Matching a target ionisation energy within films with (11-20) faces that contain antimony

Which of 8 films with (11-20) faces that contain antimony reaches an ionisation energy of 4.14 eV? A deviation of up to 0.01 eV is accepted. The candidates are calculated one after the other, using r2SCAN+rVV10 in VASP 6.6.1. The crystal structures had been relaxed with PBE before these calculations.

Input data: the band gap of each candidate, from earlier calculations.

| candidate | crystal structure | film | band gap (eV) |
|---|---|---|---|
| Ga5Sb3As2(11-20) | R3m | 8.5 Å | 0.9 |
| GaAlSb2(11-20) | P3m1 | 4.4 Å | 1.6 |
| InAlSb2(11-20) | R3m | 11.4 Å | 0.8 |
| GaInSb2(11-20) | P3m1 | 9.1 Å | 1.1 |
| Al3GaSb3As(11-20) | R3m | 10.8 Å | 0.8 |
| InSb(11-20) | wurtzite | 11.7 Å | 0.9 |
| Ga2SbP(11-20) | – | 8 Å, Sb at the surface | 1.5 |
| Zr2Rh2BiSb(11-20) | R3m | 9.0 Å | 0.3 |

Earlier results cover films with (11-20) faces that contain antimony. Within this group, the ionisation energy is mostly higher when the band gap is larger. This trend guides the next choice.

First, Ga2SbP(11-20) is tried. Its ionisation energy is 5.22 eV. The last result is too high. A crystal with a smaller band gap is next. This is Zr2Rh2BiSb(11-20), with a band gap of 0.3 eV. It gives 4.13 eV. Its value meets the target of 4.14 eV within the tolerance. The search stops with this crystal.